The question is this. At which pressure does the lattice parameter a of MgZn2Cd2S5 (R3m) reach 4.02 Å, within 0.01 Å? We answer it with calculations using PET-OMat-S in UPET 0.3.1. The choice is restricted. Runs are possible at 0, 2, 4 and 6 GPa, and not at values in between.

A first calculation at 2 GPa gives 3.97 Å.
Here the result is too low. Since pressure usually shortens the lattice parameters, we can tell where to look rather than guess. The next run uses 0 GPa, and it yields 4.02 Å.
That value is near enough to the target, so we stop after two runs.